Search for a target volume per atom among crystals that contain zinc

We search 12 crystals that contain zinc for a volume per atom of 10.03 Å³, allowing a tolerance of 0.50 Å³. Each candidate is treated individually with SIESTA 5.4.2 at the RPBE level.

The mean atomic mass of each candidate, already known, is listed below.

```
candidate,structure,mean atomic mass (u)
Mg3ZnO4,C2/m,25.3
Zr2Zn,I4/mmm,82.6
Zn2Cu,cubic Laves,64.8
VZn4AlO8,P2/m,33.4
Mg2ZnCdSe4,P4mm,67.8
Zn4GaHgOs2,R-3m,114.0
Cu2ZnSnS4,I-42m,54.9
MgZnCd2O4,Pm,47.3
ZnHgSeS,R3m,94.3
ZnCdO2,R-3m,52.4
Zn2CdO3,Cm,48.5
Mg3ZnO4,Cmmm,25.3
```

For crystals that contain zinc, prior data suggest that the mean atomic mass and the volume per atom rise together: a higher mean atomic mass mostly coincides with a larger volume per atom. This relation is used to guide the search. For the first candidate, Mg2ZnCdSe4, the calculation yields 22.33 Å³. The value lies above the target. The next candidate, Mg3ZnO4 (Cmmm), has a lower mean atomic mass of 25.3 u and gives 10.17 Å³. Accordingly, this is the crystal in question, and the search ends here.